Calculations with PET-OMat-S, carried out in UPET, are used to find the share of Ge replaced by Sn that brings the lattice parameter c of Si3Ge (R3m) to 6.768 Å, within 0.010 Å. Of all possible settings, only 0, 33.3, 66.7 and 100 % are covered by calculations.

Starting at 100 % yields 7.057 Å. Too high a value at the very first setting, which lies at one end of the range, leaves settings on one side only. Of these, 33.3 % is tried next and gives 6.857 Å.

Drawing a straight line through the two latest results puts the target near 4 %. At 0 %, the nearest setting, the result is 6.768 Å. 0 % is the answer: it gives 6.768 Å, close enough to 6.768 Å, after three runs.

For reference, the runs appear here in the order in which they were made.

| share replaced (%) | c (Å) |
|---|---|
| 100 | 7.057 |
| 33.3 | 6.857 |
| 0 | 6.768 |